This search concerns HfMn6Sn6 (P6/mmm). We want its mean nearest-neighbour distance to come to 2.7521 Å, within 0.0010 Å, by choosing the strain along [0001] under uniaxial stress. Each setting is calculated with PET-OMat-S in UPET. The runs are limited to -1.5, -0.75, 0, +0.75 and +1.5 %.

The first setting tried is 0 %. It yields 2.7481 Å. The result so far is too low. We know that stretching a crystal usually moves its atoms apart. So the next run uses +0.75 %. It gives 2.7517 Å. The result agrees with 2.7521 Å within the tolerance. The search ends after two runs.